I wanted to find the strain along [010] under uniaxial stress at which the mean nearest-neighbour distance of Pt2SiGe (Pmn2_1) reaches 2.474 Å, within 0.001 Å, using PET-OMat-S calculations in UPET. In this setup, runs are possible only at -1.5, -0.75, 0, +0.75 and +1.5 %.

I began with a run at 0 %, which gave 2.482 Å.

So far the result is too high. It is known that stretching a crystal usually moves its atoms apart. On that basis I continued with −1.5 %, which gave 2.474 Å. The result lies within the tolerance of the target, so no further runs are needed.